We have 11 films with (001) faces and want one whose ionisation energy is 6.25 eV, give or take 0.10 eV. The ionisation energy is calculated with Quantum ESPRESSO at the PBEsol level, one crystal at a time. From earlier calculations we already know the band gap of each candidate:

| candidate | crystal structure | film | band gap (eV) |
|---|---|---|---|
| YCrO3(001) | Pnma | 5.2 Å | 0.48 |
| RbCl(001) | rock salt | 9.8 Å | 4.80 |
| TiO2(001) | I4_1/amd | 11.9 Å | 1.40 |
| ZnSnO3(001) | C2/m | 11.8 Å | 1.62 |
| Sc2SnO5(001) | Cmcm | 5.2 Å | 2.92 |
| HfO2(001) | P2_1/c | 5.2 Å | 4.34 |
| K2MnF4(001) | I4/mmm | 19.7 Å | 0.98 |
| Al2Ga2SiO8(001) | C2/m | 22.3 Å | 1.85 |
| Ge(001) | diamond | 8.5 Å, H-capped | 1.22 |
| SrMgO2(001) | Pnma | 10.8 Å | 2.90 |
| NaF(001) | rock salt | 13.9 Å | 5.75 |

We can use earlier results for films with (001) faces here: those with a larger band gap mostly have a higher ionisation energy, so this guides the choice.

The first candidate is ZnSnO3(001). Its ionisation energy comes out as 7.78 eV. We are above the target, so we go to YCrO3(001), whose band gap is smaller at 0.48 eV. This gives 3.98 eV. Using a linear estimate from the last two results, the target should lie at a band gap of about 1.16 eV. The nearest candidate left is Ge(001), at 1.22 eV, which gives 4.78 eV. The result is below the target, so the next candidate should have a larger band gap. We choose TiO2(001), with 1.40 eV, and get 6.20 eV. This is close enough, so this crystal is our answer after four runs.